## The biaxial strain in the (10-10) plane required for a given mean nearest-neighbour distance of WMo (R3)

The mean nearest-neighbour distance of WMo (R3) depends on the biaxial strain in the (10-10) plane. The setting at which it reaches 2.573 Å, within 0.003 Å, is located here by calculations with PBEsol in VASP. Only the settings -3.6, -2.4, -1.2 and 0 % are accessible to calculation.

A first calculation at -2.4 % yields 2.551 Å. The next run uses -1.2 % and gives 2.567 Å. This setting was chosen because the value so far was too low, and stretching a crystal usually moves its atoms apart. The direction was right, the distance too small. A run at 0 %, beyond the last setting, gives 2.583 Å. Between the adjacent settings -1.2 % and 0 % the result passes the target of 2.573 Å, yet neither falls within the tolerance. Interpolating linearly gives about -0.8 % as the point where the target would be reached. Of the two, -1.2 % comes closest, at 2.567 Å.